## Finding the biaxial strain in the (001) plane at which Cs2SnPbI6 (P4/m) reaches a target volume per atom

Exercise: at which biaxial strain in the (001) plane does the volume per atom of Cs2SnPbI6 (P4/m) reach 43.7 Å³, within 0.1 Å³? Calculations with PBEsol in GPAW answer this. The search is restricted to -3.6, -2.4, -1.2 and 0 %, since no other settings can be run.

At 0 %, the first run gives 46.3 Å³.

So far the result is too high, and stretching a crystal usually gives it more volume. This points to -1.2 %, which gives 45.4 Å³.

The last two runs, joined by a straight line, meet the target at about -3.5 %. At -3.6 %, the nearest setting, the result is 43.8 Å³.

This matches 43.7 Å³ within the tolerance, which ends the search.